### Finding a crystal with a chosen volume per atom among crystals of space group I4mm

PBEsol calculations in SIESTA, one candidate at a time, are used to find which of 10 crystals of space group I4mm has a volume per atom of 15.4 Å³ to within 0.2 Å³.

Already available for all candidates is the mean atomic mass:

```
candidate   mean atomic mass (u)
BaFe2AsP                    71.0
ZrMoO5                      38.2
SnPb4Se2S3                 120.2
BaNi2SbAs                   90.3
In2PdSn2                   114.7
La4SnPb3O4                 113.3
SrAgGe3                     82.7
SrPtGe3                    100.1
SrCuGe3                     73.8
SrLaInO4                    57.9
```

Earlier results for crystals of space group I4mm show that those with a higher mean atomic mass mostly have a larger volume per atom. This guides the choice of the next candidate.

1. Run 1, BaFe2AsP: 18.0 Å³.
2. Above target. Next is SrLaInO4, with a lower mean atomic mass of 57.9 u: 15.3 Å³.

This crystal is the one that was looked for, and the search ends.